Among 8 crystals of space group Im-3 that contain oxygen, the one with a band gap of 2.014 eV, within 0.200 eV, was sought. The band gap was calculated for one candidate at a time with PBEsol in Quantum ESPRESSO 7.5.

The following table gives the known mean atomic mass of every candidate.

| candidate | mean atomic mass (u) |
|---|---|
| Ca3Hf4SnO12 | 57.2 |
| CaTi4Cu3O12 | 30.7 |
| SrCu7O12 | 36.2 |
| Hf4Cu3SnO12 | 60.8 |
| SrMn7O12 | 33.2 |
| Mg3Hf4SnO12 | 54.9 |
| Hf4Zn3SnO12 | 61.0 |
| Hf4Cd3SnO12 | 68.1 |

Earlier results for crystals of space group Im-3 that contain oxygen show that those with a higher mean atomic mass mostly have a larger band gap. This relation was used to guide the choice of candidates.

The first candidate is SrMn7O12, whose band gap was calculated as 0.000 eV.

A crystal with a higher mean atomic mass was needed after this low value, and Mg3Hf4SnO12, at 54.9 u, was calculated, giving 3.974 eV.

As the value exceeded the target, SrCu7O12, whose mean atomic mass is lower at 36.2 u, was calculated next and gave 0.000 eV.

The search was concluded without a match. On the basis of the results obtained and the rule by which the search was guided, the sought crystal would be expected to have a mean atomic mass between 36.2 u and 54.9 u, but none of the remaining untried candidates falls in that range. The closest value found was that of Mg3Hf4SnO12, at 3.974 eV.